# Target density for La2SO2 (P-3m1): search over biaxial strain in the (0001) plane

At which biaxial strain in the (0001) plane does the density of La2SO2 (P-3m1) come to 5.58 g/cm³, within 0.01 g/cm³? Calculations with r2SCAN in VASP are used to answer this. Runs can be performed at 0, +0.8, +1.6 and +2.4 %, and at no other setting.

The first run, at 0 %, gives 5.73 g/cm³. It is known that stretching a crystal usually lowers its density. As the value was too high, the search moved to +1.6 %, and the result was 5.63 g/cm³. A linear estimate based on the last two runs points to about +2.40 %, and the nearest available setting, +2.4 %, yields 5.58 g/cm³. This meets the target within the tolerance. In total, three runs were needed.